For MnCo2 (CdI2 type), we look for the pressure that brings the volume per atom to 9.57 Å³, allowing a deviation of 0.01 Å³, and we do so by running LDA calculations in GPAW. Here the choice is limited: a run can be performed at 0, 2.5, 5 and 7.5 GPa, and at no other setting.

Our first run is made at 0 GPa and returns 9.77 Å³. To correct a value that is too high, we use the fact that pressure lowers the volume per atom. It points to 5 GPa as the next setting, for which we find 9.63 Å³. Fitting a straight line to the last two points, we expect the target at about 7.1 GPa, so the next run is at 7.5 GPa, the nearest available setting. It yields 9.56 Å³. That falls within the tolerance, so no further runs are needed, and the search is complete after three runs.